# Density of Ga3InN4 (P3m1) as a function of biaxial strain in the (0001) plane

For Ga3InN4 (P3m1), the biaxial strain in the (0001) plane is varied until the calculated density equals 6.204 g/cm³ within 0.007 g/cm³. All runs use PBE in ABINIT 10.8.3. Calculations are available only at the following settings: -0.5, 0, +0.5 and +1 %.

The search begins at +1 %, which gives 6.066 g/cm³. At this stage the result is too low. It is known that stretching a crystal usually lowers its density. The search therefore moves to 0 %, where the value is 6.156 g/cm³. Drawing a straight line through the two most recent results gives an estimate of about −0.53 %. At −0.5 %, the nearest setting available, the value is 6.203 g/cm³. The result is close enough to the target, and the search stops after three runs.